Value of the biaxial strain in the (001) plane for a chosen transverse speed of sound in CaSe (rock salt)

For CaSe (rock salt), the biaxial strain in the (001) plane is sought at which the transverse speed of sound comes to 2.949 km/s within 0.006 km/s. The runs use PBEsol in Quantum ESPRESSO. Calculations are available only at the following settings: -1.2, 0, +1.2 and +2.4 %.

At 0 %, the first run yields 2.989 km/s. A second run is needed to find the direction, since the value is too high. At +1.2 % it gives 2.949 km/s. At +1.2 %, the result of 2.949 km/s meets the target. In all, two runs were made.